Setting the mean nearest-neighbour distance of Ga2O3 (Ia-3) by way of the pressure

The target for Ga2O3 (Ia-3) is a mean nearest-neighbour distance of 1.939 Å, within 0.003 Å. The setting to find is the pressure, and PBE calculations in VASP are used for it. Only a fixed set of settings can be run here: 0, 5, 10 and 20 GPa.

A first run at 0 GPa comes out at 1.969 Å. So far the result is too high. We know that pressure usually brings the atoms closer together. That points to 10 GPa, which gives 1.938 Å. Good enough. The search is finished.